At which biaxial strain in the (010) plane does the density of SnSiO4 (Cmmm) reach 5.514 g/cm³, within 0.010 g/cm³? Calculations with rigid-ion Morse in LAMMPS 22 Jul 2025 answer this. No setting other than 0, +1, +2 and +3 % can be run.

Starting at 0 %, we obtain 5.787 g/cm³. The current value is too high. Stretching a crystal usually lowers its density, so +1 % is the next choice, and it gives 5.693 g/cm³. From a straight line through the last two runs, the estimate is +2.9 %. The run at +3 %, nearest to it, gives 5.508 g/cm³. That is within tolerance, so no further run is needed. The search took three runs.